To determine the share of Se replaced by S at which MgSe (zinc blende) attains a bulk modulus of 60.96 GPa, within 0.50 GPa, a series of r2SCAN calculations was carried out in VASP 6.6.1. Calculations are available only at 0, 25, 50 and 100 %, so the search is confined to these settings.

The search begins at 25 %, where the value is 52.92 GPa. To learn how the value responds, a second run at 50 % follows the first, too low, result. It gives 55.43 GPa. The previous step fell short of the target, so the setting was taken further, to 100 %, where the value is 60.98 GPa. This is close enough to the target of 60.96 GPa, and the search ended after three runs.